Target: a density of 4.55 g/cm³ for Al4CuRu (P4/mmm), within 0.01 g/cm³. The setting varied is biaxial strain in the (110) plane, and each run uses PBEsol in GPAW 26.7.0. Calculations are restricted to -1.5, -0.75, 0, +0.75 and +1.5 %, with no values in between.

At -1.5 %, the first result is 4.65 g/cm³. So far the value is too high. It is known that stretching a crystal usually lowers its density. Accordingly, -0.75 % is tried next and gives 4.62 g/cm³. The straight line through the two most recent runs meets the target at about +1.00 %. At +0.75 %, the nearest setting, the result is 4.55 g/cm³. This is within the tolerance, so the search ends.

Table of runs, in order of execution:

```
strain (%)  density (g/cm³)
-1.5                   4.65
-0.75                  4.62
0.75                   4.55
```